Calculations with optB88-vdW in SIESTA are used to find the biaxial strain in the (001) plane at which MgHgI4 (P-4m2) has a strain normal to the plane of -1.729 %, within 0.200 %. The workflow accepts -1.5, -0.75, +0.75 and +1.5 % as settings and no others.

At -1.5 %, the first run yields 1.996 %. -0.75 % is chosen next because the value is too high and a crystal that is stretched in a plane usually gets thinner across it. The calculation returns 1.050 %. Drawing a straight line through the last two results puts the target near +1.45 %. The next run uses +1.5 % and gives -2.190 %. With the target bracketed by -0.75 % and +1.5 %, the search continues at +0.75 %, which gives -1.056 %. Between +0.75 % and +1.5 % the result passes the target of -1.729 %, but both values stay outside the tolerance and no further setting is available. The best result is -2.190 %, at +1.5 %. A straight line through the two results reaches the target at about +1.20 %.